Among 11 crystals of space group P3m1, I searched for the one whose density is 5.6 g/cm³, with a tolerance of 0.2 g/cm³. I calculated the density for each candidate in turn using MACE-MPA-0 in MACE.

The table below lists the mean atomic mass of each candidate, which was already known.

| candidate | mean atomic mass (u) |
|---|---|
| ZnBeCdSe3 | 70.62 |
| Al3NiCuPt | 66.38 |
| Hf5NbC3N3 | 88.62 |
| MgZn8CdO10 | 40.99 |
| MgGeBiN | 79.98 |
| LaLu2AlO6 | 61.18 |
| AlGaIn2P4 | 56.28 |
| NbRuMo | 96.64 |
| AlInAsN | 57.68 |
| Ca8MgCdSe10 | 62.35 |
| Hg6TeSe4S | 139.92 |

For crystals of space group P3m1, earlier results suggest that the density is mostly higher when the mean atomic mass is higher. I used this rule to pick candidates.

1. For AlGaIn2P4, the first candidate, I got a density of 3.9 g/cm³.
2. Because the result was too low, I looked for a higher mean atomic mass and chose ZnBeCdSe3 at 70.62 u. I got 5.0 g/cm³.
3. Using the last two results for a linear estimate, I expected the target at a mean atomic mass of about 78.44 u. Among the remaining crystals, MgGeBiN with 79.98 u was the nearest, and its result was 5.9 g/cm³.

In the end, the search gave no crystal in the range I needed. My results and the search rule placed the wanted mean atomic mass between 70.62 u and 79.98 u, and none of the candidates still open to me has a value there. The nearest result I obtained belongs to MgGeBiN, with 5.9 g/cm³.